The question for TiB2 (P6/mmm) is at which share of Ti replaced by Nb its longitudinal speed of sound reaches 10.680 km/s, within 0.100 km/s. We answer it with PBEsol calculations in Quantum ESPRESSO. The setup allows runs at 0, 33.3, 66.7 and 100 % only, and nothing in between.

Our first calculation was done at 66.7 %. It gives 9.954 km/s. This is too low. A single run says nothing about which way the value moves, so we tried 33.3 % as well and got 10.671 km/s. This lies close enough to the target value of 10.680 km/s, so no further runs are needed.